The target is an ionisation energy of 4.819 eV (within 0.020 eV) for GaInSb2 (R3m). Calculations with PBE in VASP 6.6.1 locate the required thickness of a film with (11-20) faces. Within this study, simulations are restricted to 4.5, 6.8, 9.1 and 11.4 Å.

At 11.4 Å, the initial calculation yields 4.521 eV. Starting from the outermost setting produced a result that was too low. This leaves one side of the range, and 9.1 Å is tried next, giving 4.572 eV. The last step went the right way but not far enough, so 4.5 Å is next. It gives 4.832 eV. Agreement with the target of 4.819 eV is within the tolerance, which concludes the search after three runs.